### InN (wurtzite): thickness of a film with (11-20) faces required for a target mean nearest-neighbour distance

We seek the thickness of a film with (11-20) faces at which the mean nearest-neighbour distance of InN (wurtzite) reaches 2.096 Å within 0.003 Å, using calculations with PET-OMAD-S+D3(BJ) in UPET 0.3.1. The accessible settings are limited to 3.6, 5.4, 7.2 and 9 Å.

The calculation at 5.4 Å comes first and gives 2.083 Å. The result is below the target. To find the direction, a second run is made at 3.6 Å, which gives 2.054 Å. The result moved away from the target, so the next run is at 9 Å in the opposite direction. It gives 2.109 Å. Since the target falls between the results at 5.4 Å and 9 Å, we run at 7.2 Å, which lies between them, and obtain 2.094 Å. This lies within tolerance, so the search stops after four runs.

Below, each run is listed in the order in which it was carried out.

| thickness (Å) | mean nearest-neighbour distance (Å) |
|---|---|
| 5.4 | 2.083 |
| 3.6 | 2.054 |
| 9 | 2.109 |
| 7.2 | 2.094 |